### Looking through crystals that contain gallium for a wanted effective hole mass

Search over 8 crystals that contain gallium for an effective hole mass of 0.385 mₑ, to within 0.009 mₑ. Calculations: LDA in SIESTA 5.4.2, one crystal at a time. Structures were relaxed beforehand with r2SCAN+D3(BJ). Table of minimum direct gaps for the candidates, taken from earlier calculations:

```
candidate          minimum direct gap (eV)
GaB7N8 (Imm2)                          1.8
Ga3In3Te2Se4 (Cm)                      0.4
GaInSeS (R3m)                          0.7
Ga7InSe7S (P3m1)                       0.7
Ga3InSe4 (Cm)                          0.6
Ga2InSe3 (Cm)                          0.5
GaInS2 (P3m1)                          0.9
Ga2TeSe (Cm)                           1.0
```

In earlier results for crystals that contain gallium, a larger effective hole mass was mostly found together with a larger minimum direct gap. This steers the choice. For GaB7N8, taken first, the calculated effective hole mass is 0.811 mₑ. That is above the target. Moved to a smaller minimum direct gap with GaInS2, at 0.9 eV. Result: 0.385 mₑ. Match found: this is the crystal that was looked for. Search closed.